We want to know at which share of Al replaced by Sc the lattice parameter a of MgZnAl4O8 (F-43m) comes to 8.64 Å, allowing a deviation of 0.03 Å. Calculations with PBEsol in VASP 6.6.1 give the answer. Keep in mind that the settings are fixed in advance. Only 0, 25, 50, 75 and 100 % can be used.

The first run, at 25 %, gives 8.27 Å. We are below the target, but one run cannot tell us the direction. A second run at 50 % gives 8.42 Å. A straight line through the last two runs reaches the target at about 87 %. The nearest available setting is 75 %, which gives 8.58 Å. The last step went the right way but not far enough. The next run goes further, to 100 %, and gives 8.72 Å. No available setting meets the tolerance. The neighbouring settings 75 % and 100 % give results on either side of 8.64 Å, and of these 75 % comes closest with 8.58 Å. Interpolating linearly between them, the target would be reached at about 86 %.

The table below lists all the runs described above, in the order in which they were carried out.

```
share replaced (%),a (Å)
25,8.27
50,8.42
75,8.58
100,8.72
```